The pressure at which Ga2TeSe (R3m) reaches a target volume per atom

We determine the pressure at which Ga2TeSe (R3m) has a volume per atom of 23.219 Å³. The tolerance is 0.200 Å³. Calculations use PBE+D3(BJ) as implemented in VASP. Calculations are available only at 0, 2, 4 and 8 GPa.

The initial setting is 0 GPa. It yields 27.166 Å³. The result to date is too high. The next step follows from the fact that pressure lowers the volume per atom. Setting 2 GPa gives 25.654 Å³. The last two runs define a straight line. This line meets the target at about 5.2 GPa. We use 4 GPa, the nearest available setting, and obtain 24.607 Å³. Fitting a straight line to the last two points gives roughly 6.7 GPa. The nearest setting we can use is 8 GPa. It returns 23.117 Å³. This is within the tolerance, so no further run is needed.